**A crystal with a target ionisation energy among films with (11-20) faces**

The question is which of 11 films with (11-20) faces has an ionisation energy of 8.0 eV, within 0.1 eV. The ionisation energy is calculated with HSE06@PBE in GPAW 26.7.0, one candidate at a time. Before these calculations, the structures were relaxed with r2SCAN, a different method. The band gap for each candidate, from earlier calculations:

| candidate | crystal structure | film | band gap (eV) |
|---|---|---|---|
| AgHF2(11-20) | R-3m | 3.7 Å | 4.491 |
| NaBiS2(11-20) | R-3m | 12.2 Å | 2.371 |
| MgCdSe2(11-20) | R3m | 6.5 Å | 2.842 |
| AlGa2Sb3(11-20) | P3m1 | 8.8 Å | 1.223 |
| BaS(11-20) | NiAs type | 8.7 Å | 3.176 |
| SiSn(11-20) | wurtzite | 4.2 Å, H-capped | 3.337 |
| ZnCdTeSe(11-20) | R3m | 6.4 Å | 2.310 |
| Cs4CdAsP(11-20) | R3m | 12.4 Å | 0.960 |
| KAsF6(11-20) | R-3 | 11.1 Å | 7.986 |
| GaInS3(11-20) | R3c | 12.7 Å | 2.411 |
| PbS(11-20) | P6_3mc | 4.1 Å | 2.420 |

For films with (11-20) faces, earlier results show a higher ionisation energy mostly in those with a larger band gap. The search follows this. The search begins with NaBiS2(11-20), whose ionisation energy is 5.3 eV. Too low. I moved to a larger band gap with AgHF2(11-20) (4.491 eV), which gives 8.0 eV. That meets the target of 8.0 eV, and the search stops after two runs.